Calculations with PET-OMAD-S in UPET locate the share of Mg replaced by Hf at which the Debye temperature of MgB2 (P6/mmm) comes to 1056.9 K, accepting a deviation of 20.0 K. We compute this quantity only at 0, 33.3, 66.7 and 100 %.

We start at 100 % and obtain 654.6 K. Because the first run sits at an extreme setting and its value falls short of the target, every remaining candidate lies on one side. The next run uses 33.3 % and yields 812.7 K.

This moves toward the target without reaching it. A further step to 0 % gives 1045.0 K. The result meets the tolerance, and no further runs are needed.